This search asks which of 13 crystals of three elements has a minimum direct gap of 5.73 eV, within 0.10 eV. We calculate the minimum direct gap with PBE0@PBE in GPAW, one candidate at a time. The calculations start from structures already relaxed with PBEsol.

Each candidate comes with a known mean atomic mass, listed below.

```
candidate         mean atomic mass (u)
HfSi2N4 (Pm)                      41.5
YInN2 (R-3m)                      57.9
BaSeO4 (F-43m)                    46.7
WBi2O6 (Aea2)                     77.5
Mg2ZnO3 (I4/mmm)                  27.0
GaBP2 (P3m1)                      35.6
Na2ZnSe2 (Ibam)                   53.9
Cd2TeSe (R3m)                    107.8
LiNbO3 (R-3c)                     29.6
MgZn5S6 (P3m1)                    45.3
SiC5N8 (I-4)                      14.3
Y2AlN3 (P6_3mc)                   41.1
Hf5SiN8 (I-4)                     73.8
```

Earlier results for crystals of three elements show that those with a higher mean atomic mass mostly have a smaller minimum direct gap. This guides the choice among the candidates. The search begins with Y2AlN3, which gives 4.05 eV. That is too low, so the next candidate has a lower mean atomic mass: Mg2ZnO3, at 27.0 u. It gives 5.78 eV. This crystal meets the target, and the search ends.